# Finding the right share of In replaced by Ga for a target film height in InS (single layer)

At which share of In replaced by Ga does the film height of InS (single layer) come to 5.02 Å, within 0.03 Å? I tried to answer this with PET-OMat-S calculations in UPET 0.3.1. Only the following settings could be computed: 0, 33.3, 50, 83.3 and 100 %.

I started at 0 % and got 5.17 Å. At the edge of the available range, the first setting gives a value above the target. The search is thus restricted to one side. Setting 33.3 % is tried next and yields 5.00 Å. This is within the tolerance, so the search is over. Interpolated between the runs, the point of exactly 5.02 Å comes at about 29.4 %.